## A search over the biaxial strain in the (0001) plane for the density of TiSn2Se2S4 (P-3m1)

The density of TiSn2Se2S4 (P-3m1) depends on the biaxial strain in the (0001) plane, and the task is to find the setting at which it equals 4.863 g/cm³ within 0.010 g/cm³. All calculations use PBE+D3(BJ) in VASP. Runs can be carried out only at -1.6, -0.8, 0, +0.8 and +1.6 %, so the answer has to be found among these settings.

Starting at 0 %, the calculation returns 4.758 g/cm³.

So far the value is too low. Since stretching a crystal usually lowers its density, the next setting should lie on the side that corrects this, and -1.6 % was chosen. It gave 4.860 g/cm³.

This is within the tolerance, and the search ends here after two runs.